**Locating the pressure that yields a desired maximum zone-centre phonon frequency without LO shift for Si2Ge (Imm2)**

We determine the pressure at which Si2Ge (Imm2) attains a maximum zone-centre phonon frequency without LO shift of 529.52 cm⁻¹ to within 0.80 cm⁻¹, using Tersoff in LAMMPS. No setting other than 0, 0.5, 1 and 2 GPa can be sampled.

The search begins at 0 GPa, with a result of 514.09 cm⁻¹. The first run used a setting at one end of the available range and gave a value below the target, so only settings on one side remain. The next run, at 0.5 GPa, gives 518.15 cm⁻¹. Drawing a straight line through the last two results points to about 1.90 GPa. The run at 2 GPa, closest to this, gives 529.88 cm⁻¹. The search is complete after three runs, since this value matches the target within the tolerance.